At which shear strain between [11-20] and [1-100] does the band gap of La2O3 (P-3m1) reach 3.704 eV, within 0.006 eV? I answered this with PBEsol calculations in VASP. I have 0, +1.8, +3.6 and +5.4 % to choose from when setting up runs, and nothing in between.

I started at 0 %, which gives 3.779 eV.

Since the starting setting was already an extreme one and the result was too high, I could only move in one direction. The next run, with +1.8 %, gives 3.748 eV.

From a linear estimate over the last two runs, the target should be near +4.4 %. The nearest setting I can use is +3.6 %: 3.706 eV.

This meets the target of 3.704 eV within the tolerance, and I stopped after three runs.